# Which biaxial strain in the (0001) plane gives the target volume per atom for Y2C (R-3m)

To find out which biaxial strain in the (0001) plane brought the volume per atom of Y2C (R-3m) to 24.157 Å³ (within 0.100 Å³), I did a series of calculations in UPET 0.3.1 with PET-OMat-S. The set of settings open to calculation was 0, +1.5, +3 and +4.5 %, and nothing else.

My first run was at 0 %. It gave 22.919 Å³. With the result too low, I used the fact that stretching a crystal usually gives it more volume to pick the side of the next step. +1.5 % gave 23.427 Å³. The last two runs, joined by a straight line, pointed to about +3.7 %. The closest setting I could use was +3 %, and it gave 23.916 Å³. Still not far enough, though the direction was right, so I continued to +4.5 %. That gave 24.418 Å³. I stopped once it was clear that no setting would work. +3 % and +4.5 % are neighbours, and their results enclosed 24.157 Å³, but neither came within the tolerance. A straight line through the two results crosses the target at about +3.7 %. The closest actual result was 23.916 Å³, for +3 %.